Which of 11 crystals of space group I4/mmm has a shear modulus of 65.01 GPa, within 3.00 GPa? We calculate the shear modulus with PET-OMAD-S in UPET, one candidate at a time. Previous calculations provide the mean nearest-neighbour distance of all candidates, and the following table summarizes them.

```
candidate   mean nearest-neighbour distance (Å)
BaZn2Si2                                   2.67
MoSi2                                      2.59
K5Ca2Bi3                                   3.49
SrCd2Si2                                   2.70
Zn3Te2Se                                   2.67
BaCaPd4Sb4                                 2.84
VAl3                                       2.64
Ti2Ag                                      2.80
HfAl3                                      2.77
Te5Se3                                     2.97
Ti4AlCu3                                   2.71
```

The choice of the next candidate follows a trend seen in earlier results for crystals of space group I4/mmm: a larger mean nearest-neighbour distance mostly comes with a lower shear modulus.

For VAl3, our first candidate, the calculation yields 91.28 GPa.

This result is too high, so we turn to a crystal with a larger mean nearest-neighbour distance: HfAl3, whose mean nearest-neighbour distance is 2.77 Å. It gives 80.83 GPa.

The last two results, joined by a straight line, point to a mean nearest-neighbour distance of about 2.97 Å. Of the candidates left, Te5Se3 (2.97 Å) comes closest, and its calculation returns 14.59 GPa.

Too low a value calls for a smaller mean nearest-neighbour distance. With 2.80 Å, Ti2Ag fits, and its calculation yields 31.68 GPa.

After four runs, the search ends without a match. The results so far, together with the rule that guides the search, place the wanted crystal at a mean nearest-neighbour distance between 2.77 Å and 2.80 Å, but none of the untried candidates falls in that range. The closest result belongs to HfAl3, at 80.83 GPa.